This section looks for the strain along [001] under uniaxial stress at which the volume per atom of FeNi (P4/mmm) comes to 11.47 Å³ (to within 0.01 Å³). The calculations use MACE-MPA-0 in MACE. Calculations can be run only at the following settings: 0, +1, +2 and +3 %.

At 0 %, the starting point, the result is 11.38 Å³.
So far the result is too low. Given that stretching a crystal usually gives it more volume, the setting on the side indicated is +1 %, and it yields 11.42 Å³.
Drawing a straight line through the last two results, we expect the target at about +2.3 %. The nearest setting we can use is +2 %. It gives 11.47 Å³.
That is close enough to the target to count, and the search ends here.